The aim is the pressure at which MgHgCl4 (P-4m2) has a volume per atom of 23.09 Å³, to within 0.20 Å³. Calculations use PBE+D3(BJ) in VASP. The choice is limited to 0, 1, 2 and 4 GPa, since calculations are possible at these settings and at no others.

First, 4 GPa: the run gives 22.00 Å³. It is known that pressure lowers the volume per atom. Because the current value is too low, the next run used 1 GPa and obtained 23.97 Å³. The last two runs, joined by a straight line, point to about 2.3 GPa. At 2 GPa, the nearest available setting, the result is 23.14 Å³. Since the result is within the tolerance, the search ends.